Task: among 12 crystals that contain scandium, find one with a formation energy of -0.587 eV/atom, within 0.100 eV/atom. The formation energy is calculated one candidate at a time with LDA in CP2K. Below, the volume per atom of each candidate, taken from earlier calculations.

\begin{tabular}{lrr}
\hline
candidate & structure & volume per atom (Å³) \\
\hline
Y2ScCu3O6 & C2/m & 13.8 \\
ScB2N3 & P6\_3/mcm & 13.3 \\
ScSbSe3 & R3m & 24.0 \\
Sc2GaN3 & I4/mmm & 10.4 \\
YSc4N5 & R-3m & 11.5 \\
Y2Sc3InN6 & C2/m & 12.2 \\
Sc2SnPbO6 & R3 & 12.5 \\
Sc2SeO2 & I4/mmm & 14.0 \\
Sc2AlN3 & P-3m1 & 9.9 \\
La2Sc2Si3 & P-6m2 & 27.5 \\
ScBP2 & P3m1 & 15.3 \\
ScPO4 & I4\_1/amd & 10.1 \\
\hline
\end{tabular}

Earlier results for crystals that contain scandium show that a larger volume per atom mostly goes with a higher formation energy. This guides the choice.

The first candidate is Sc2SeO2. Its formation energy comes out as -3.203 eV/atom. Below target, so La2Sc2Si3 is chosen for its larger volume per atom of 27.5 Å³. It yields -0.310 eV/atom. Above target, so ScSbSe3 is chosen for its smaller volume per atom of 24.0 Å³. It yields -0.979 eV/atom. The search ends without a match. Judging by the results so far and the rule behind the search, the wanted crystal should have a volume per atom between 24.0 Å³ and 27.5 Å³. None of the untried candidates falls in that range. The closest result was that of La2Sc2Si3, at -0.310 eV/atom.